**Control of the Fermi velocity of AlCuAg (P3m1) by the strain along [0001] under uniaxial stress**

For AlCuAg (P3m1), we search for the strain along [0001] under uniaxial stress that gives a Fermi velocity of 9.34 ×10⁵ m/s, within 0.01 ×10⁵ m/s, using PBEsol as implemented in GPAW. We compute this quantity only at -2.4, -1.2, 0, +1.2 and +2.4 %.

The first run, at -1.2 %, gives 9.16 ×10⁵ m/s. The value falls short of the target. Since one run does not reveal the direction, we calculate a second point at +1.2 % and obtain 9.30 ×10⁵ m/s. A linear estimate from the last two runs puts the target near +1.9 %, so we run at +2.4 %, the closest available setting, and obtain 9.34 ×10⁵ m/s. The result meets the tolerance, and no further runs are needed.